Using r2SCAN+D3(BJ) in the unnamed plane-wave code, we search for the pressure at which the density of GaInSe2 (R3m) equals 6.058 g/cm³, give or take 0.040 g/cm³. Since calculations could be done at 0, 2, 4 and 6 GPa only, the question must be answered among these values.

The first run, at 0 GPa, gives 5.287 g/cm³. The value so far is too low. Since pressure raises the density, the next setting to try is 2 GPa, which gives 5.613 g/cm³. A straight line through the last two runs reaches the target at about 4.7 GPa. The nearest available setting is 4 GPa, which gives 5.849 g/cm³. From a straight line through the two latest points, the target should lie at roughly 5.8 GPa. A run at 6 GPa, the nearest setting to this, yields 6.047 g/cm³. The result is therefore acceptable and no further runs are needed.